# Tuning the volume per atom of MnCoNi6 (P4/mmm) through the share of Ni replaced by Fe

For MnCoNi6 (P4/mmm), the share of Ni replaced by Fe is varied until the volume per atom reaches 11.576 Å³ within 0.020 Å³, with each run calculated by PBE in Quantum ESPRESSO 7.5. At settings other than 0, 16.7, 50 and 83.3 %, no runs could be done.

The first run, at 50 %, gives 11.480 Å³. The value is too low. Since a single run does not show the direction, a second run follows at 83.3 %, giving 11.587 Å³. This meets the target within the tolerance, which ended the search. If the runs are interpolated, the setting for exactly 11.576 Å³ is about 79.9 %.